## In search of the right biaxial strain in the (0001) plane: the volume per atom of TiTaC2 (R3m)

At which biaxial strain in the (0001) plane does the volume per atom of TiTaC2 (R3m) reach 13.76 Å³, within 0.03 Å³? Calculations with PBE in CP2K are used to answer this question. Within this study, a crystal can be computed at -2, -1, 0, +1 and +2 % only.

A first calculation at −2 % yields 13.32 Å³. It is well established that stretching a crystal usually gives it more volume. As the current result was too low, the setting −1 % was the sensible next choice, and it returned 13.47 Å³.

A linear estimate from the two most recent results points to roughly +0.9 %. The closest setting that can be used is +1 %, and it yields 13.76 Å³. This meets the target within the tolerance, and three runs were needed in all.